Aim: to find which of 9 crystals with the half-Heusler structure has a maximum atomic spin moment of 0.777 μB, within 0.100 μB. The maximum atomic spin moment is calculated with PBE in SIESTA 5.4.2, one candidate at a time.

Values of volume per atom from earlier calculations are given for all candidates in the table below.

| candidate | volume per atom (Å³) |
|---|---|
| MnAuSi | 18.17 |
| TiVSi | 18.19 |
| PdMoSi | 17.41 |
| AlCoNi | 13.84 |
| MnHgSi | 20.36 |
| CoNiSi | 12.91 |
| NiCuPt | 14.92 |
| VPtSi | 16.48 |
| MnPdSb | 20.33 |

Earlier work on crystals with the half-Heusler structure shows that a larger volume per atom is mostly found together with a larger maximum atomic spin moment, and this is used to direct the search. The calculation of TiVSi, as first candidate, yields 2.702 μB. Too high. Moving to a smaller volume per atom, the search takes NiCuPt, whose volume per atom is 14.92 Å³, and obtains 0.705 μB. This crystal meets the target of 0.777 μB, which concludes the search after two runs.